Setting the band gap of AlB2N3 (Amm2) through adjustment of the pressure

The question addressed here is which pressure gives AlB2N3 (Amm2) a band gap of 1.862 eV, to within 0.020 eV. Runs are carried out with PBE+D3(BJ) in GPAW 26.7.0. Calculations can be run only at the following settings: 0, 1, 2, 3 and 4 GPa.

Run one is made at 0 GPa and gives 2.269 eV.

Next is 2 GPa, which gives 2.037 eV. It was chosen because the first run, at an extreme of the range, gave a value above the target, so only one side of the range was left to search.

Continuing in the same direction, since the last step did not go far enough, a run at 4 GPa gives 1.860 eV.

This is within tolerance of the target, so the search ends here.